The task is to set the pressure so that the effective electron mass of GaB3N4 (Imm2) is 0.365 mₑ, give or take 0.010 mₑ. We use rev-vdW-DF2 calculations in VASP 6.6.1. Only the following settings are possible for the runs: 0, 2, 4, 6 and 8 GPa.

We start at 0 GPa. The result is 0.579 mₑ. The search started at one end of the range, and the result was too high. That leaves only the settings on one side. I chose 2 GPa for the next run. The result was 0.484 mₑ. We draw a straight line through the last two results. It meets the target at about 4.5 GPa. So we run at 4 GPa, the closest available setting, and get 0.429 mₑ.

Fitting a straight line to the last two runs, we expect the target at about 6.3 GPa. We run at 6 GPa, as close as we can get. The result is 0.391 mₑ. A linear estimate from the last two runs gives about 7.4 GPa. The closest setting we have is 8 GPa. The run there gives 0.362 mₑ. This is within the tolerance of the target, so the search ends.